## Picking one of the films that contain antimony by its net spin moment per atom

Among 9 films that contain antimony, we look for a net spin moment per atom of 0.258 μB. Anything within 0.030 μB will do. The net spin moment per atom comes from PBE calculations in SIESTA 5.4.2, done for one candidate after another. The table below lists the density of states near the Fermi level for each candidate. These values come from earlier calculations.

\begin{tabular}{lrrr}
\hline
candidate & crystal structure & film & DOS within 0.2 eV of the Fermi level (states/eV per atom) \\
\hline
MnSb4(110) & – & 8 Å, Sb at the surface & 0.55 \\
MnBiSb3(110) & – & 8 Å, Bi at the surface & 0.56 \\
Mn3SbP2(001) & – & 9 Å, Sb at the surface & 0.64 \\
CaFe2SbP(101) & – & 7 Å, Sb at the surface & 0.76 \\
MnCoSb(110) & half-Heusler & 8.2 Å & 0.94 \\
CoSbO4(100) & I-4m2 & 7.8 Å & 0.41 \\
MnSb3P(110) & – & 8 Å, P at the surface & 0.44 \\
MnNiSb(110) & half-Heusler & 4.2 Å & 0.68 \\
CrSb2(101) & I4/mcm & 8.6 Å & 0.77 \\
\hline
\end{tabular}

We can use a trend seen in films that contain antimony. Those with a higher density of states near the Fermi level mostly have a larger net spin moment per atom.

The first candidate is MnCoSb(110). Its net spin moment per atom comes out at 1.026 μB.

Too high, so the next pick has a lower density of states near the Fermi level. That is MnSb4(110), at 0.55 states/eV per atom, and it comes out at 0.747 μB.

Above the target, so the next candidate should have a lower density of states near the Fermi level. CoSbO4(100), at 0.41 states/eV per atom, gives 0.250 μB.

This crystal meets the target, 0.258 μB, and we stop after three runs.